For LaInN2 (P4/mmm), the pressure is sought at which the volume per atom comes to 15.6 Å³, with a tolerance of 0.1 Å³. Each run is a PET-OMat-S calculation in UPET. Calculations are available only at 0, 3, 6 and 12 GPa.

Beginning at 0 GPa, the calculation returns 16.3 Å³. So far the value is too high. It is known that pressure lowers the volume per atom. The next run accordingly used 6 GPa and obtained 15.6 Å³. The value falls within the tolerance, which ends the search after two runs.